**Searching crystals of space group P2/m that contain ruthenium for a wanted maximum zone-centre phonon frequency without LO shift**

Here we search among 14 crystals of space group P2/m that contain ruthenium for one with a maximum zone-centre phonon frequency without LO shift of 204.0 cm⁻¹, within 6.0 cm⁻¹. Each candidate is calculated in turn with MACE-MPA-0 in MACE. Earlier calculations provide the bulk modulus of every candidate. We collect them in the following table.

```
candidate,bulk modulus (GPa)
Co2PdRuSi8,166.6
Co2RhRu,223.0
CoRu,246.0
Ru5Si2Ge,275.6
La2Fe3Ru3Si4,131.2
Ni2Pt3Ru5,279.4
Co4PdPt2Ru,215.2
NiPtRu2,267.6
Al6Co2RhRu3,188.2
IrRu3O8,237.7
Ti3Nb2Ru5,215.0
Co2PtRuSi8,164.8
Ru5Si3Ge2,291.3
TiTa5Ru6,241.9
```

Within crystals of space group P2/m that contain ruthenium, earlier results show the bulk moduli and maximum zone-centre phonon frequencies without LO shift mostly moving in opposite directions, with a higher bulk modulus usually meaning a lower maximum zone-centre phonon frequency without LO shift. This is what guides our choice. TiTa5Ru6 goes first, with a maximum zone-centre phonon frequency without LO shift of 251.7 cm⁻¹. To bring the result down, we choose NiPtRu2, whose bulk modulus is higher at 267.6 GPa. The calculation gives 188.5 cm⁻¹. Too low, so we move to a lower bulk modulus and try CoRu (246.0 GPa). Its result is 207.0 cm⁻¹. So this is the crystal in question, and no further candidates need to be checked.